## Matching a target density within a set of crystals of space group R-3m that contain tellurium

Which of 12 crystals of space group R-3m that contain tellurium has a density of 7.4 g/cm³, within 0.1 g/cm³? We calculate the density one candidate at a time with r2SCAN in VASP 6.6.1.

We already have the mean atomic mass for all candidates, as listed below.

| candidate | mean atomic mass (u) |
|---|---|
| ScInTe2 | 104 |
| Sn2TeSe | 111 |
| Sc2GeTe2Se2 | 82 |
| Sn2Te3Se | 117 |
| ZnPbTe2 | 132 |
| CdPbTe2 | 144 |
| Al2TeS | 53 |
| Ge5Te2Se3 | 86 |
| CdPb3Te2Se2 | 143 |
| CsPt2Te3 | 151 |
| HgPbTe2 | 166 |
| Cd2TeSe | 108 |

Earlier results give us a hint for crystals of space group R-3m that contain tellurium. Those whose mean atomic mass is higher mostly have a density that is higher, so we pick candidates with that in mind. The search begins with Ge5Te2Se3, which gives 5.9 g/cm³. With the result below the target, the next choice is Sn2Te3Se, which has a higher mean atomic mass of 117 u. Its result is 6.0 g/cm³. Too low. We move to CsPt2Te3, whose mean atomic mass is higher at 151 u, and get 7.4 g/cm³. That meets the target of 7.4 g/cm³, and this crystal is the one we were after.